### Finding the pressure that gives CsCaF3 (cubic perovskite) the right maximum zone-centre phonon frequency without LO shift

To settle which pressure yields a maximum zone-centre phonon frequency without LO shift of 428.74 cm⁻¹ for CsCaF3 (cubic perovskite), within 4.00 cm⁻¹, a series of PBEsol calculations was run in GPAW. Runs are available at 0, 2, 4 and 6 GPa and at no other settings.

The first run, at 0 GPa, gives 367.15 cm⁻¹. Since the opening run was already at an extreme setting and fell short, the search could only move in one direction from there. It turned next to 2 GPa, which yields 400.57 cm⁻¹. A linear estimate from the last two runs points to roughly 3.7 GPa, so the next run uses the nearest available setting, 4 GPa, and yields 430.26 cm⁻¹. The result sits close enough to the target to count as a hit, and the search finishes after three runs.